## Tuning the band gap of SiGe (I-4m2) by biaxial strain in the (001) plane

This section determines the biaxial strain in the (001) plane at which the band gap of SiGe (I-4m2) reaches 0.888 eV, within 0.010 eV. The answer is obtained from HSE06@PBE calculations in GPAW. Structural relaxation preceded the calculations and was carried out with PBEsol. The available runs are restricted to the settings -2.4, -1.6, -0.8 and 0 %.

The search starts at 0 %, where the result is 1.016 eV.

Because the initial run was made at the extreme setting and its value was too high, the search could continue in one direction only. At -0.8 % the value is 0.987 eV.

The last change went the right way but fell short, so the next run is made further on, at -1.6 %. It gives 0.888 eV.

With this result the target of 0.888 eV is met within the tolerance, and the search ends.